Which of the crystals that contain tungsten has the wanted minimum direct gap

The task is to find which of 11 crystals that contain tungsten has a minimum direct gap of 0.899 eV, to within 0.020 eV. We work through the candidates one by one. The calculations use PBE+D3(BJ) in GPAW 26.7.0.

For each candidate, the mean nearest-neighbour distance is already known from earlier calculations. The table shows these values.

```
candidate   structure  mean nearest-neighbour distance (Å)
W2TeSe3        P2_1/m                               2.5650
WMo3Se5S3          Pm                               2.4523
W4SeS7             Cm                               2.4169
WTeS            P-3m1                               2.5204
Cu2WSe2S2        Fmm2                               2.2977
WMoSe4             Cm                               2.5285
WMoTe2S2         P3m1                               2.5169
W3MoTe2Se6         Pm                               2.5724
W3MoTe3Se5         Pm                               2.5944
WMoTeSe3       Pmn2_1                               2.5600
WMo3S8           Imm2                               2.4005
```

The choice was guided by earlier results for crystals that contain tungsten. In that group, those with a larger mean nearest-neighbour distance mostly have a smaller minimum direct gap.

The first candidate is W3MoTe3Se5. Its minimum direct gap comes out as 0.770 eV. That value is too low. We move to a smaller mean nearest-neighbour distance and take WMoTeSe3, whose mean nearest-neighbour distance is 2.5600 Å. The result is 0.896 eV. It meets the target within the tolerance. The search needed two runs to find this crystal.